# Determination of the pressure at which TiNiSi4 (F222) attains a given mean nearest-neighbour distance

Calculations with PBEsol in VASP are used to determine the pressure at which the mean nearest-neighbour distance of TiNiSi4 (F222) equals 2.43 Å, within 0.01 Å. The settings at which a calculation may be performed are restricted to 0, 5, 10 and 20 GPa.

The search is begun at 0 GPa, where 2.51 Å is found. The next setting is fixed by the observation that pressure usually brings the atoms closer together. As the present value is too high, the run is made at 5 GPa. It gives 2.49 Å.

Drawing a straight line through the two most recent results places the target at about 20.0 GPa. The calculation is carried out at 20 GPa, the setting closest to this, giving 2.44 Å. This value is accepted, as it lies within the tolerance of the target.